We want to find the pressure at which SrHfBi2Sb4 (P4/mmm) has a density of 9.05 g/cm³, give or take 0.03 g/cm³. To do so, we run calculations with MACE-MPA-0 in MACE 0.3.16. The calculations can only be carried out at a fixed set of settings, namely 0, 1, 2, 3 and 4 GPa.

A first calculation at 0 GPa yields 8.64 g/cm³. The value so far is too low. Since pressure raises the density, the next setting to try is 2 GPa, on the side this points to. It gives 8.93 g/cm³. Following a straight line through the latest two runs leads to roughly 2.8 GPa. At 3 GPa, the closest setting, the value is 9.06 g/cm³. This result is within the tolerance, which brings the search to an end.

A summary of all these runs, in the order in which they were made, is given in the table.

```
pressure (GPa)  density (g/cm³)
0                          8.64
2                          8.93
3                          9.06
```